At which biaxial strain in the (0001) plane does the density of Hg2SeS (P3m1) reach 7.497 g/cm³, within 0.020 g/cm³? This is determined by calculations with PBE in ABINIT 10.8.3. Runs are possible only at the following settings: -2.4, -1.2, 0, +1.2 and +2.4 %.

The first run is made at +2.4 %. Result: 7.195 g/cm³.

Result so far: too low. It is known that stretching a crystal usually lowers its density. Accordingly, +1.2 % was run next and gave 7.299 g/cm³.

A straight line through the last two runs reaches the target at about −1.1 %. The nearest available setting, −1.2 %, gives 7.511 g/cm³.

The value is within the tolerance, and the search was stopped here, after three runs.